## Picking a crystal by its transverse speed of sound among crystals that contain aluminium

Here's the question. We have 9 crystals that contain aluminium. Which one has a transverse speed of sound of 4.01 km/s, within 0.10 km/s? We calculate the transverse speed of sound with PET-MAD-S 1.6 in UPET, one candidate at a time. First, the volume per atom of each candidate. These come from earlier calculations.

```
candidate,structure,volume per atom (Å³)
AlGaInBSb4,Cm,27.51
Al5P4N,Imm2,18.09
Al2InF9,P-3m1,13.50
AlGaAg2Se4,I-4,24.73
Al2InAs3,P3m1,24.68
Al2SbAs,P3m1,26.19
ScAlAs2,P3m1,25.68
AlWMo2,Imm2,15.55
AlN,wurtzite,10.41
```

For crystals that contain aluminium, a larger volume per atom mostly goes with a lower transverse speed of sound. That is what earlier results show. So it guides our choice.

For AlGaAg2Se4, the transverse speed of sound is 1.84 km/s. That's our starting point. Too low. So next we want a smaller volume per atom. That's AlWMo2, at 15.55 Å³. It gives 3.15 km/s. Below target. Next is AlN, whose volume per atom is smaller, at 10.41 Å³. We get 6.22 km/s. Draw a straight line through the last two results. Target at a volume per atom of about 14.11 Å³. So we take Al2InF9, whose volume per atom is 13.50 Å³. That gives 4.07 km/s. That is close enough to 4.01 km/s. We are done after four runs.